## Search of crystals that contain gallium for a wanted mean nearest-neighbour distance

Among 15 crystals that contain gallium, one with a mean nearest-neighbour distance of 2.425 Å, within 0.030 Å, was to be found. Candidates were calculated one at a time with PBE+rVV10L in VASP 6.6.1. The mean atomic mass is already known for every candidate and is listed below:

<table>
<tr><th>candidate</th><th>mean atomic mass (u)</th></tr>
<tr><td>GaCuO2 (P4/mmm)</td><td>41.3</td></tr>
<tr><td>Ga3InSe4 (P3m1)</td><td>80.0</td></tr>
<tr><td>GaN (zinc blende)</td><td>41.9</td></tr>
<tr><td>ScAlGa2N4 (P-42m)</td><td>33.4</td></tr>
<tr><td>CrGa4 (Im-3m)</td><td>66.2</td></tr>
<tr><td>Sc3GaSi (Pm-3m)</td><td>46.5</td></tr>
<tr><td>GaN (wurtzite)</td><td>41.9</td></tr>
<tr><td>GaAlP2 (R3m)</td><td>39.7</td></tr>
<tr><td>AlGa2SbN4 (P-42m)</td><td>43.0</td></tr>
<tr><td>Cr3GaB4 (Pmmm)</td><td>33.6</td></tr>
<tr><td>YGaInN3 (P3m1)</td><td>52.6</td></tr>
<tr><td>GaPt3 (Cu3Au type)</td><td>163.7</td></tr>
<tr><td>Ga3Sb2P (P3m1)</td><td>80.6</td></tr>
<tr><td>Nb3Ga (Pm-3n)</td><td>87.1</td></tr>
<tr><td>GaIn2Sb3 (Imm2)</td><td>110.8</td></tr>
</table>

Earlier results for crystals that contain gallium show that those with a higher mean atomic mass mostly have a larger mean nearest-neighbour distance, and this was used to guide the choice of candidates.

For AlGa2SbN4, the first candidate, the mean nearest-neighbour distance came out as 1.989 Å. To bring the result up, Ga3Sb2P was taken next, as its mean atomic mass of 80.6 u is higher. It gave 2.534 Å. A linear estimate from the last two results places the target at a mean atomic mass of about 73.1 u. The nearest remaining candidate is CrGa4, at 66.2 u, which gave 2.440 Å. This crystal is therefore the one that was looked for, and the search was ended there.